The volume per atom of Ge2SnTe2Se (P3m1) as a function of the share of Se replaced by S

For Ge2SnTe2Se (P3m1), the volume per atom depends on the share of Se replaced by S. The aim is a volume per atom of 27.41 Å³, within 0.04 Å³. We calculate it with PET-MAD-S 1.6 in UPET. The choice of setting is limited. A run can be made at 0, 25, 50, 75 and 100 % only.

The first setting is 0 %. It gives 28.28 Å³. The value from the first run is too high. That run used the outermost setting, so nothing lies further in that direction. We therefore turn to 50 %, and obtain 27.87 Å³. The last step went the right way, but not far enough. The next run is at 75 %, further on. It gives 27.65 Å³. This moved toward the target but stopped short. A run further along, at 100 %, gives 27.41 Å³. This lies within the tolerance of the target, so the search ends.